### Target electron affinity within films with (110) faces

Task: among 9 films with (110) faces, find one with an electron affinity of 5.3 eV to within 0.1 eV. Candidates are calculated one after another with r2SCAN in GPAW 26.7.0. Before these calculations, all structures had been relaxed with PBEsol. For a start, here is the band gap of each candidate from earlier calculations.

```
candidate       crystal structure                     film  band gap (eV)
InAs(110)                       –   9 Å, As at the surface           1.18
Ga5Sb2P3(110)                   –  10 Å, Sb at the surface           0.15
TiC(110)              zinc blende                    6.7 Å           0.52
NaI(110)                rock salt                   11.3 Å           3.93
Al7Sb2As5(110)                  –  14 Å, Sb at the surface           0.52
BP(110)               zinc blende                   11.2 Å           0.47
TlI(110)                        –  15 Å, Tl at the surface           1.84
RbH(110)                rock salt                   12.6 Å           2.85
YInP2(110)                      –    8 Å, Y at the surface           0.81
```

In earlier results for films with (110) faces, those with a larger band gap mostly showed a smaller electron affinity. So we lean on the band gap when choosing. Run 1 is TlI(110), and the electron affinity comes out as 3.7 eV. That falls short. Trying a smaller band gap with BP(110) (0.47 eV) gives 5.3 eV. BP(110) meets the target with 5.3 eV, after two runs.